Selecting from crystals of space group Pm-3m that contain fluorine by transverse speed of sound

We calculate the transverse speed of sound of 10 crystals of space group Pm-3m that contain fluorine one after another, with PBE in VASP 6.6.1, until one lands within 0.1 km/s of 1.6 km/s.

The table gives the known mean atomic mass of each candidate.

| candidate | mean atomic mass (u) |
|---|---|
| KNa3F4 | 23.0 |
| Na4Cl3F | 27.2 |
| Na4Br3F | 43.8 |
| Na4BrF3 | 28.6 |
| Ba3CdF8 | 56.4 |
| BaSr3F8 | 46.0 |
| Ca3PbF8 | 40.0 |
| Na4ClF3 | 23.1 |
| Sr3CdF8 | 43.9 |
| Ca3PF3 | 29.7 |

The choice follows a trend seen in earlier results for crystals of space group Pm-3m that contain fluorine. Those with a higher mean atomic mass mostly have a lower transverse speed of sound.

The search begins with Na4BrF3, whose transverse speed of sound is 2.7 km/s.

The value is too high. Next comes BaSr3F8, with a higher mean atomic mass of 46.0 u, and it gives 2.6 km/s.

That is too high, so the next candidate has a higher mean atomic mass: Ba3CdF8, at 56.4 u. It gives 1.5 km/s.

This crystal is the one the search looks for, and the search ends after three runs.